The aim here is to find the biaxial strain in the (0001) plane at which CdSe (wurtzite) has a strain normal to the plane of 2.144 %, within 0.200 %. The strain normal to the plane was calculated with PBE in GPAW. Only the settings -2.4, -1.2, +1.2 and +2.4 % are accessible in these calculations.

At +2.4 %, the first calculation yields −1.976 %. At this point the value is too low. It is known that a crystal that is stretched in a plane usually gets thinner across it. Following this, we chose +1.2 %, which gives −0.992 %. A straight line through the last two runs reaches the target at about −2.6 %. The nearest available setting is −2.4 %, which gives 2.012 %. This value is close enough to the target of 2.144 %, and no further runs are needed.